# Matching a required electronic permittivity within a set of crystals that contain lithium

The task: among 17 crystals that contain lithium, find one with an electronic permittivity of 3.09, give or take 0.10. Each candidate is calculated separately with PBE, using VASP. Here is the band gap of each candidate, taken from earlier calculations.

| candidate | structure | band gap (eV) |
|---|---|---|
| LiAgCl2 | P3m1 | 2.380 |
| Li3BrCl2 | P-6m2 | 4.641 |
| LiCNO | R3m | 4.795 |
| NaLi2N3O6 | Imm2 | 2.192 |
| LiI | NiAs type | 4.245 |
| LiPbBO4 | I-4 | 1.294 |
| LiSn2SbO6 | R3 | 1.443 |
| LiBC | P6_3/mmc | 0.849 |
| LiMgN | half-Heusler | 2.332 |
| Li8HfO6 | R-3 | 5.424 |
| LiPbIO | C2/m | 2.439 |
| NaLi6BiO6 | R-3m | 1.401 |
| LiCuO | Cmme | 1.151 |
| Li2WGeO6 | R-3 | 2.643 |
| LiAgSO4 | P6_3 | 2.724 |
| LiMgVO4 | Cmcm | 3.339 |
| LiCuCl2 | P3m1 | 1.436 |

To choose the next candidate, we use a trend from earlier results for crystals that contain lithium: where the band gap is larger, the electronic permittivity is mostly lower. First up is Li2WGeO6, with a result of 5.37. That's above the target. Next is LiI, whose band gap is larger at 4.245 eV, and it gives 4.17. Too high a result points to a larger band gap, and Li3BrCl2, at 4.641 eV, is calculated next, yielding 3.10. That matches the target of 3.09, so the search ends with this crystal.